Calculations at the PBE level in CP2K were used to locate the strain along [11-20] under uniaxial stress at which LaPt2Si (R-3m) attains a volume per atom of 20.751 Å³, to within 0.010 Å³. Runs can be carried out only at -1, 0, +1 and +2 %, with no intermediate settings.

Starting at 0 %, we obtain 20.730 Å³.

With the current value too low, the choice of the next setting follows from the fact that stretching a crystal usually gives it more volume. Accordingly, +1 % is calculated next and yields 20.789 Å³.

Neither 0 % nor +1 %, which are adjacent among the available settings, brings the result within the tolerance, even though the target of 20.751 Å³ lies between their results. The closest is 0 %, with 20.730 Å³. On a straight line between the two results, the target would be reached at about +0.4 %.